Our question is this: which biaxial strain in the (0001) plane brings the strain normal to the plane of VW3SeS7 (P3m1) to 0.350 %, to within 0.060 %? To find out, we run calculations with PBE+D3(BJ) in VASP. For this question, the runs are limited to -2, -1, +1 and +2 %. Other settings cannot be computed here.

For a start, we try +1 %, which gives -0.307 %.
Our result is too low, so we need to move the setting. We know that a crystal that is stretched in a plane usually gets thinner across it. That points us to -1 %, which gives 0.343 %.
This falls within the tolerance, so the search is finished.